## Finding the pressure that gives ScAlO3 (R3c) the density we want

You wanted to know at which pressure ScAlO3 (R3c) has a density of 4.282 g/cm³, to within 0.008 g/cm³. I ran LDA in SIESTA at several settings to find out. Keep in mind that the calculations can only be done at 0, 2.5, 5 and 7.5 GPa.

First I tried 0 GPa and got 4.225 g/cm³. With the current value too low, and given that pressure raises the density, the sensible next step was 2.5 GPa. It produced 4.281 g/cm³. That was close enough, so the search ended after two runs.